## Finding the pressure that gives Fe3Co2Cu7 (P-4m2) the wanted mean nearest-neighbour distance

This entry searches for the pressure at which the mean nearest-neighbour distance of Fe3Co2Cu7 (P-4m2) is 2.52 Å, allowing 0.01 Å. EAM calculations in LAMMPS supply the values. The calculations can be set up at 0, 4, 8 and 16 GPa, and at no other settings.

First run: at 0 GPa, the value is 2.54 Å. So far the result is too high. It is known that pressure usually brings the atoms closer together. That points to 4 GPa as the next setting, and it gives 2.52 Å. That is close enough to the target of 2.52 Å, and the search stops after two runs.